We want the biaxial strain in the (001) plane at which HfPtSi2 (Pmn2_1) has a density of 11.72 g/cm³, give or take 0.02 g/cm³, and find it with PET-OMAD-S in UPET 0.3.1. Any answer must be taken from the settings that can actually be run, which are -3.6, -2.4, -1.2 and 0 %.

The first run, at -2.4 %, gives 11.99 g/cm³. As stretching a crystal usually lowers its density, and the result so far is too high, 0 % is tried next. It yields 11.73 g/cm³. This meets the target of 11.72 g/cm³ within the tolerance, so no further runs are needed.